Out of 14 crystals of space group P3m1 that contain carbon, which one has a maximum zone-centre phonon frequency without LO shift of 642.6 cm⁻¹ (within 9.0 cm⁻¹)? To find out, we calculated the maximum zone-centre phonon frequency without LO shift for the candidates one after the other, using PET-OMat-S in UPET 0.3.1. Here is the mean atomic mass of each candidate, which is known before the search starts.

| candidate | mean atomic mass (u) |
|---|---|
| VSnPbC | 97.22 |
| HfNbWC3 | 81.88 |
| TiRuCN | 43.74 |
| TaCr3CN3 | 48.87 |
| VMoSi2C4 | 31.39 |
| Ti2Mo2CN3 | 42.71 |
| NbSnPbC | 107.71 |
| NbMo2CN2 | 54.14 |
| TiVSnC | 57.38 |
| TaSnPbC | 129.72 |
| TaCr2CN2 | 54.16 |
| GePbC2 | 75.96 |
| Zr2Si3C5 | 32.68 |
| Ta3Ga2Mo3C4 | 84.85 |

Our choice was guided by earlier results for crystals of space group P3m1 that contain carbon, where those with a higher mean atomic mass mostly have a lower maximum zone-centre phonon frequency without LO shift.

We started with Ti2Mo2CN3, which gives 662.3 cm⁻¹.

Since this is too high, the next candidate should have a higher mean atomic mass. We chose TaCr3CN3 (48.87 u) and got 702.8 cm⁻¹.

This goes against the rule of thumb: TaCr3CN3 takes us further from the target. Clearly the mean atomic mass does not decide everything, so we continued. Since the value is too high, the search moves to a higher mean atomic mass. The next candidate is TaCr2CN2, with 54.16 u. It gives 755.6 cm⁻¹.

The result for TaCr2CN2 is further from the target than before, which the rule of thumb did not predict. The mean atomic mass is only part of the story, and the search goes on. Since the result is too high, Ta3Ga2Mo3C4 is chosen next for its higher mean atomic mass of 84.85 u. It yields 641.0 cm⁻¹.

So this is the crystal we were looking for.